Calculations with PBE+D4 in CP2K are used to find the strain along [0001] under uniaxial stress at which the volume per atom of SrAg4SbAs (R3m) comes to 21.478 Å³, allowing a deviation of 0.020 Å³. It should be understood that results can be obtained solely at -2.4, -1.6, -0.8 and 0 %.

The first run, at 0 %, gives 21.792 Å³. The next run uses -1.6 % and gives 21.580 Å³. This setting was chosen because the value so far was too high, and stretching a crystal usually gives it more volume. Drawing a straight line through the two most recent results, one expects the target at roughly -2.37 %. At -2.4 %, the nearest setting to this, the value is 21.476 Å³. The result is thus close enough to the target, and the search is complete after three runs.

The following table gives all runs in the order in which they were made.

```
strain (%)  volume per atom (Å³)
0                         21.792
-1.6                      21.580
-2.4                      21.476
```